There are 11 crystals of two elements to choose from. We want one whose minimum direct gap is 2.35 eV, to within 0.10 eV. The minimum direct gap is calculated for each candidate in turn, with Elk at the LDA+SOC level. Before these calculations, all structures had been relaxed with PBEsol.

Known values of mean atomic mass for the candidates:

| candidate | mean atomic mass (u) |
|---|---|
| SiGe (zinc blende) | 50.4 |
| KH (rock salt) | 20.1 |
| ScN (zinc blende) | 29.5 |
| AlP (zinc blende) | 29.0 |
| BP (zinc blende) | 20.9 |
| CsH (rock salt) | 67.0 |
| GaN (zinc blende) | 41.9 |
| InP (zinc blende) | 72.9 |
| CdS (zinc blende) | 72.2 |
| AlN (zinc blende) | 20.5 |
| CdTe (zinc blende) | 120.0 |

Earlier results for crystals of two elements show a trend. Those with a higher mean atomic mass mostly have a smaller minimum direct gap. We use this to guide the choice.

The first candidate is AlP. Its minimum direct gap comes out as 3.03 eV. This is too high. So we pick a crystal with a higher mean atomic mass: GaN, at 41.9 u. It gives 1.77 eV. From a linear estimate, the target sits at a mean atomic mass of about 36.0 u. ScN (29.5 u) is the closest candidate left. We get 2.29 eV. This crystal matches the target within the tolerance. The search is done.